# Searching among crystals that contain sodium for a particular minimum direct gap

Which of 8 crystals that contain sodium has a minimum direct gap of 2.1 eV, within 0.1 eV? I calculated the minimum direct gap with r2SCAN+D3(BJ) in VASP 6.6.1, one candidate at a time. The structures themselves come from an earlier relaxation with PBE+D3(BJ).

Each candidate's mean atomic mass was available before the search:

| candidate | mean atomic mass (u) |
|---|---|
| Na4SrS2F2 (P4/mmm) | 31 |
| Na5PH2 (P4/mmm) | 18 |
| NaBH8O7 (P-1) | 9 |
| Na4SrSe2F2 (P4/mmm) | 42 |
| Na2CuBr2Cl (P3m1) | 51 |
| Na4SrTe2F2 (P4/mmm) | 53 |
| Na2SnH6O6 (R-3) | 18 |
| NaH4C3N3O4 (P-1) | 11 |

Among crystals that contain sodium, earlier results suggest that a higher mean atomic mass mostly goes with a smaller minimum direct gap. That gave me a way to choose.

I began with Na4SrSe2F2 and got 1.8 eV.

The value is too low, so the next candidate has a lower mean atomic mass: Na4SrS2F2, at 31 u, giving 2.1 eV.

This crystal fits the target of 2.1 eV, and I stopped there after two runs.